**Ga6In2Se5S3 (P3m1): solving for the biaxial strain in the (0001) plane that yields a given minimum direct gap**

At what biaxial strain in the (0001) plane does Ga6In2Se5S3 (P3m1) reach a minimum direct gap of 1.6 eV, to within 0.1 eV? To find out, we run r2SCAN+D3(BJ) calculations in VASP at several settings. The settings available for a run are -2.25, -1.5, -0.75 and 0 %, and nothing in between.

Running at 0 % first, we obtain 1.1 eV. With the first run at the end of the range already too low, every remaining candidate lies on one side. The workflow picks −1.5 % and obtains 1.4 eV. Drawing a straight line through the last two points puts the target near −2.50 %. We run at −2.25 %, the closest setting we can use, and get 1.6 eV. This is within the tolerance of the target, so the search stops here.